# Adjustment of the biaxial strain in the (0001) plane for a chosen density of CoPtO2 (R-3m)

This section determines the biaxial strain in the (0001) plane at which CoPtO2 (R-3m) has a density of 11.063 g/cm³, to within 0.040 g/cm³, using PBE+U calculations in VASP. I could run the calculations only at the following settings: 0, +1.5, +3 and +4.5 %.

The starting point was 0 %, where the value came out as 11.320 g/cm³.

The last result was too high, and because stretching a crystal usually lowers its density, the following run used +1.5 %. It returned 11.056 g/cm³.

The result meets the target of 11.063 g/cm³ within the tolerance, which ended the search after two runs.

Interpolating between the runs, exactly 11.063 g/cm³ would be reached at about +1.46 %.